Which of 9 crystals that contain platinum has a density of states near the Fermi level of 0.180 states/eV per atom, within 0.010 states/eV per atom? The density of states near the Fermi level is calculated for one candidate at a time with HSE06 in the unnamed plane-wave code.

For each candidate, the mean nearest-neighbour distance is already known from previous calculations:

| candidate | mean nearest-neighbour distance (Å) |
|---|---|
| AgPt (P4/nmm) | 2.788 |
| PtRu (P4/nmm) | 2.633 |
| PtSi (Pnma) | 2.411 |
| VPt2 (Immm) | 2.683 |
| ZrAu7Pt (Imm2) | 2.772 |
| Ni2Pt2SiGe (P4mm) | 2.335 |
| Co3Pt (Cu3Au type) | 2.621 |
| V2Zn5Pt (C222) | 2.704 |
| PtPb (NiAs type) | 2.797 |

Within crystals that contain platinum, earlier results link a larger mean nearest-neighbour distance to a higher density of states near the Fermi level in most cases. This points the search to the next candidate.

The calculation for Ni2Pt2SiGe, the first candidate, gives 0.095 states/eV per atom.

This is too low, so a crystal with a larger mean nearest-neighbour distance is next: PtSi, with 2.411 Å. It gives 0.178 states/eV per atom.

This result lies within the tolerance, which identifies the crystal being searched for.